# Search over the biaxial strain in the (0001) plane for a target strain normal to the plane in In2AsP (R3m)

We determine the biaxial strain in the (0001) plane at which the strain normal to the plane of In2AsP (R3m) reaches 0.737 % within 0.100 %, using PBE calculations in Quantum ESPRESSO 7.5. Calculations are available only at the following settings: -2.4, -1.2, +1.2 and +2.4 %.

Starting at +1.2 %, the calculation returns -0.685 %.

The current value is too low. Since a crystal that is stretched in a plane usually gets thinner across it, the next run uses -2.4 % and gives 1.410 %.

A linear fit to the two most recent results places the target near -1.2 %. At -1.2 %, the nearest setting available, the result is 0.691 %.

Result: -1.2 %, giving 0.691 % (target 0.737 %). Total: three runs.